## Searching among crystals that contain copper for a crystal with a chosen density of states near the Fermi level

Calculations at the RPBE level in SIESTA are used here to find, one by one, which of 8 crystals that contain copper has a density of states near the Fermi level of 0.640 states/eV per atom, within 0.010 states/eV per atom. Before these calculations, all structures were relaxed with r2SCAN.

For all candidates the mean atomic mass is known in advance, as the table shows.

```
candidate         mean atomic mass (u)
Ga3Cu3Sn2 (P4mm)                  79.7
CuIrW2 (Pmm2)                    155.9
Cu2AgGe (Pm)                      76.9
Nb2CuIr (Pmm2)                   110.4
In3Cu3Sn2 (P4mm)                  96.6
CuPt (P3m1)                      129.3
Cu3Sn2Bi3 (P4mm)                 131.9
CuIrMo2 (Pmm2)                   111.9
```

The choice of candidates draws on earlier results for crystals that contain copper, in which those with a higher mean atomic mass mostly show a higher density of states near the Fermi level. For the first candidate, In3Cu3Sn2, the density of states near the Fermi level comes out at 0.385 states/eV per atom. The value lies below the target. A candidate with a higher mean atomic mass is needed. Cu3Sn2Bi3, at 131.9 u, gives 0.468 states/eV per atom. Since the result is too low, CuIrW2 is chosen next for its higher mean atomic mass of 155.9 u, and it gives 0.644 states/eV per atom. That matches 0.640 states/eV per atom closely enough, so the search stops after three runs.